We ask at which biaxial strain in the (100) plane the volume per atom of CaCuO2 (P4/mmm) reaches 11.966 Å³ within 0.020 Å³, and answer this with PBE+D3(BJ) calculations in Quantum ESPRESSO 7.5. We compute this quantity only at -1, 0, +1 and +2 %.

Starting at 0 %, we obtain a value of 11.628 Å³. With the current value too low, we turn to +1 %, because stretching a crystal usually gives it more volume. This run yields 11.794 Å³. A straight line through the last two runs reaches the target at about +2.0 %. The nearest available setting, +2 %, gives 11.957 Å³. This run satisfies the tolerance and completes the search.